Which of 12 crystals of space group Cmmm has a formation energy of -0.562 eV/atom, within 0.100 eV/atom? We calculate the formation energy for one candidate at a time, with PBE in SIESTA.

Known mean atomic masses of the candidates:

```
candidate,mean atomic mass (u)
In3Ag5O4,79
HfSiSn2O8,48
Sr2CaTi3O9,34
Co2NiPd,71
TaVO5,45
Lu2Co3Ru3B4,73
TiAl8Ir3,70
TaW3O8,72
LaZnNiSi,73
Ba3ZrNb2O9,56
YZnNi4,65
Sc2TaNbO8,41
```

Among crystals of space group Cmmm, a higher mean atomic mass has mostly gone with a higher formation energy in earlier results, and the choice follows this.

The first calculation, for TaW3O8, gives -2.143 eV/atom.

The result is below the target, so the next candidate has a higher mean atomic mass. In3Ag5O4, at 79 u, gives -0.456 eV/atom.

This is too high, so next is a crystal with a lower mean atomic mass: Lu2Co3Ru3B4, with 73 u. It gives -0.466 eV/atom.

Lu2Co3Ru3B4 meets the target with -0.466 eV/atom, after three runs.